Selection among films with (10-10) faces of a crystal with a prescribed maximum atomic spin moment

A maximum atomic spin moment of 3.3 μB, within 0.1 μB, is to be found among 13 films with (10-10) faces. Calculations with PBE in GPAW 26.7.0 are carried out for one candidate at a time. The table below lists the density of states near the Fermi level of the candidates, as obtained in earlier calculations.

```
candidate            crystal structure                    film  DOS within 0.2 eV of the Fermi level (states/eV per atom)
CoCu(10-10)                  NiAs type                   4.3 Å                                                        0.9
FeSe(10-10)                   wurtzite                  13.5 Å                                                        1.1
MnZnTe2(10-10)                   P-3m1                  14.2 Å                                                        0.4
NiCu(10-10)                       R-3m                   4.4 Å                                                        1.2
Nb3Mn3As4P2(10-10)                   –   9 Å, P at the surface                                                        0.7
Nb3Mn3Sn2As4(10-10)                  –  9 Å, Sn at the surface                                                        0.8
MnCdTe2(10-10)                   P-3m1                   7.3 Å                                                        0.4
NiPt(10-10)                       R-3m                   4.7 Å                                                        1.8
CrSb(10-10)                  NiAs type                   3.5 Å                                                        1.0
Ti3SeS2(10-10)                       –  8 Å, Se at the surface                                                        0.9
CoAg(10-10)                       R-3m                   5.5 Å                                                        1.2
Mn3Bi2P(10-10)                       –  11 Å, P at the surface                                                        0.5
MnBi(10-10)                  NiAs type                   7.5 Å                                                        0.5
```

Among films with (10-10) faces, earlier results indicate that the maximum atomic spin moment is mostly smaller where the density of states near the Fermi level is higher. The candidates are selected with this in mind. For the first candidate, Mn3Bi2P(10-10), the calculation gives 3.5 μB. This result is too high, so a crystal with a higher density of states near the Fermi level is taken next: Nb3Mn3As4P2(10-10), with a density of states near the Fermi level of 0.7 states/eV per atom. It gives 3.3 μB. The result lies within the tolerance of the target, so this is the crystal that was looked for, and the search is concluded after two runs.